The question is simple to state: what strain along [001] under uniaxial stress gives MgCd2HgTe4 (Cm) a density of 5.907 g/cm³, to within 0.005 g/cm³? Calculations with PBEsol in GPAW provide the answer. The settings at which I am able to carry out runs are -2.4, -1.2, 0, +1.2 and +2.4 %.

A run at 0 % comes first, and it yields 5.883 g/cm³.

My result is too low at this point. Since stretching a crystal usually lowers its density, the next setting should be -2.4 %. It gives 5.931 g/cm³.

A linear estimate based on the last two runs gives about -1.2 %. Since -1.2 % is the nearest setting available, I run it and find 5.907 g/cm³.

That meets the tolerance, and the search is complete.

I collect every run described above in the following table, in the order in which they were made.

```
strain (%)  density (g/cm³)
0                     5.883
-2.4                  5.931
-1.2                  5.907
```